## A search among crystals of three elements for a chosen effective electron mass

In this section I look among 16 crystals of three elements for one whose effective electron mass is 0.40 mₑ, to within 0.01 mₑ. Each candidate was calculated in turn with PBEsol+D3(BJ), using VASP.

The table below gives the band gap for each candidate, as obtained in earlier calculations.

| candidate | structure | band gap (eV) |
|---|---|---|
| GaAlSb2 | P-4m2 | 0.47 |
| Mg5TeSe4 | I-4m2 | 1.92 |
| ZnBeS2 | P-4m2 | 2.87 |
| Al4SbAs3 | P-43m | 0.61 |
| LiBeP | P4/nmm | 1.03 |
| Al4As3P | P-43m | 1.18 |
| Al4As3P | Pmm2 | 1.14 |
| LaAlO3 | cubic perovskite | 3.46 |
| AlSbO3 | cubic perovskite | 1.07 |
| Mg2AsN3 | Cmc2_1 | 2.72 |
| Al4AsP3 | P-43m | 1.10 |
| Al4As3P | Amm2 | 1.13 |
| GaAlSb2 | Pmn2_1 | 0.47 |
| AlGa2P3 | P6_3mc | 1.30 |
| Al2TeSe | R3m | 0.69 |
| Ge2N2O | Imm2 | 2.54 |

Earlier results for crystals of three elements show that those with a larger band gap mostly have a larger effective electron mass. I use this to guide the choice of the next candidate.

For Al2TeSe, the first candidate, I obtain 0.34 mₑ.

Too low. The next choice is therefore Al4As3P (P-43m), with a larger band gap of 1.18 eV. Its result is 0.29 mₑ.

The result for Al4As3P (P-43m) does not follow the rule of thumb and lies further from the target. The band gap is therefore not the only factor, and I continue. As the value is too low, I went on to Ge2N2O, whose band gap of 2.54 eV is larger. The calculation gives 0.33 mₑ.

Since the value falls short of the target, the next candidate should have a larger band gap. I chose ZnBeS2 (2.87 eV) and obtained 0.40 mₑ.

This crystal is the one sought, and four runs were enough to find it.